Here we search for the biaxial strain in the (001) plane that gives RbTl5BrCl5 (Pmmm) a volume per atom of 36.02 Å³, with a tolerance of 0.05 Å³, by running PBE calculations in the unnamed code. Runs are available at -2.4, -1.6, -0.8 and 0 % and at no other settings.

Starting at -2.4 %, the calculation returns 35.12 Å³. It helps to recall that stretching a crystal usually gives it more volume. With the value too low, this points us toward -0.8 %, which gives 35.72 Å³.

A linear estimate from the last two runs points to about 0.00 %. The nearest setting available is 0 %, and there the result is 36.02 Å³. This lies within the tolerance, so we are done.